The task is to find the strain along [001] under uniaxial stress at which MnGe4Te3Se2 (I4mm) has a mean nearest-neighbour distance of 2.7920 Å, to within 0.0005 Å. The answer is sought through PBE calculations in VASP 6.6.1. Runs can be performed only at -1, 0, +1 and +2 %.

The first calculation, at 0 %, yields 2.7908 Å.

With the value too low and only one run available, the direction is unknown, and a second run at −1 % returns 2.7933 Å.

No available setting meets the target. Settings −1 % and 0 % are adjacent and bracket 2.7920 Å, yet both miss it by more than the tolerance. The nearer result, 2.7908 Å, comes from 0 %, and a straight line between the two results crosses the target at roughly −0.5 %.